### A screen of sheets that contain oxygen by energy above the bulk

Out of 15 sheets that contain oxygen, which one has an energy above the bulk of 0.40 J/m² (within 0.02 J/m²)? To find out, we calculated the energy above the bulk for the candidates one after the other, using SevenNet-l3i5+D3(BJ) in SevenNet 0.13.0.

Here are the mean nearest-neighbour distances of all the candidates, as found in earlier calculations.

| candidate | form | mean nearest-neighbour distance (Å) |
|---|---|---|
| AsPO4 | 2 layers | 1.59 |
| ZnSn5O6 | single layer | 2.15 |
| CeZrS2O2 | single layer | 2.36 |
| ZnI2O6 | 2 layers | 1.86 |
| LaIO | single layer | 2.75 |
| ScGaO3 | 4 layers | 1.92 |
| Tl2O | 2 layers | 2.56 |
| YIO | 2 layers | 2.62 |
| MgSn3O4 | single layer | 2.12 |
| MgSn5O6 | 2 layers | 2.15 |
| Sb2Te2O | single layer | 2.51 |
| PtO2 | 4 layers | 2.05 |
| SnPb3O4 | single layer | 2.22 |
| AgSO3F | 2 layers | 1.62 |
| LuBiS2O | 2 layers | 2.45 |

For sheets that contain oxygen, a larger mean nearest-neighbour distance usually goes along with a lower energy above the bulk, based on earlier results. This helped us choose the next candidate.

First we calculated ZnI2O6: 0.89 J/m². This is higher than we want, so we went to YIO, whose mean nearest-neighbour distance of 2.62 Å is larger. We get 0.29 J/m². The result is too low. LuBiS2O, with a mean nearest-neighbour distance of 2.45 Å, is a candidate with a smaller mean nearest-neighbour distance, and it gives 0.72 J/m². A straight line through the last two results puts the target at a mean nearest-neighbour distance of about 2.58 Å. Of the candidates left, Tl2O comes nearest (2.56 Å), and it gives 0.41 J/m². This crystal fits the target of 0.40 J/m², and the search ends after four runs.